Among 9 crystals that contain sodium, a crystal is sought with a volume per atom of 29.317 Å³, within a tolerance of 0.700 Å³. The volume per atom of each candidate is calculated in turn with r2SCAN, using GPAW 26.7.0. For each candidate, the mean atomic mass is already available and is listed below.

<table>
<tr><th>candidate</th><th>structure</th><th>mean atomic mass (u)</th></tr>
<tr><td>NaSbO3</td><td>Cmcm</td><td>38.5</td></tr>
<tr><td>NaPb3</td><td>P4/mmm</td><td>161.1</td></tr>
<tr><td>Na2PbO2</td><td>C2/c</td><td>57.0</td></tr>
<tr><td>NaTi2BiO6</td><td>P4mm</td><td>42.4</td></tr>
<tr><td>NaLiO</td><td>half-Heusler</td><td>15.3</td></tr>
<tr><td>RbNaS</td><td>P4/nmm</td><td>46.8</td></tr>
<tr><td>NaSnN</td><td>P6_3mc</td><td>51.9</td></tr>
<tr><td>NaPF4</td><td>Cmcm</td><td>21.7</td></tr>
<tr><td>Na2SrSnS4</td><td>I-42m</td><td>47.6</td></tr>
</table>

In earlier results for crystals that contain sodium, the mean atomic mass and the volume per atom mostly rise together, those with a higher mean atomic mass having a larger volume per atom. This serves as a guide to the choice.

The first candidate is NaSbO3, for which the volume per atom comes out as 11.316 Å³.

This result is too low, so a crystal with a higher mean atomic mass is taken next: NaPb3, with a mean atomic mass of 161.1 u. It gives 29.091 Å³.

Accordingly, this is the crystal that was looked for, and no further candidates need be examined.